The aim here is to find the pressure at which the effective hole mass of H4CSN2 (P2_1/c) comes to 1.9 mₑ, within 0.1 mₑ. Each step is an LDA calculation run in VASP. Structural relaxation was carried out earlier with HSE06+D3 and not repeated for these calculations. Since calculations could be done at 0, 2, 4 and 8 GPa only, the question must be answered among these values.

Starting at 0 GPa, we find 2.8 mₑ. Too high at the outermost setting: the remaining candidates all lie on one side. Moving to 2 GPa, we obtain 2.2 mₑ. That was in the right direction but fell short, so the next run is at 8 GPa, further along, which gives 1.5 mₑ. Fitting a straight line to the last two runs puts the target at about 4.6 GPa. We take 4 GPa, as close as we can get, and find 1.8 mₑ. The result is therefore acceptable and no further runs are needed.